Which biaxial strain in the (001) plane gives Ba2AgSb (Heusler) a minimum optical phonon frequency of 52.9 cm⁻¹? The tolerance is 0.5 cm⁻¹. Runs with PBEsol in VASP settle this. The permitted settings are -1.5, 0, +1.5 and +3 %. Runs at other settings are not possible.

At 0 % the result is 57.8 cm⁻¹. This is too high. One run does not show which way to go. A second run at -1.5 % gives 58.2 cm⁻¹. The search went the wrong way. Going to the other side, at +3 %, gives 47.5 cm⁻¹. The runs at 0 % and +3 % lie on either side of the target. A run at +1.5 %, in between, gives 52.8 cm⁻¹. This lies within the tolerance, and the search ends.